The aim is the strain along [001] under uniaxial stress that brings the density of states near the Fermi level of Al2CoRu (P4/mmm) to 0.574 states/eV per atom within 0.004 states/eV per atom. The calculations use PBE in CP2K. The geometries entering these calculations had been relaxed with PBEsol. Calculations are available only at -3, -1.5, 0, +1.5 and +3 %.

At 0 %, the first calculation yields 0.550 states/eV per atom. A single run leaves the direction open, and the value is below the target. We therefore calculate at +1.5 % as well and obtain 0.530 states/eV per atom. A straight line through the two most recent points meets the target near −1.8 %. The run at −1.5 %, the nearest possible setting, yields 0.575 states/eV per atom. The result meets the target of 0.574 states/eV per atom within the tolerance, ending the search after three runs.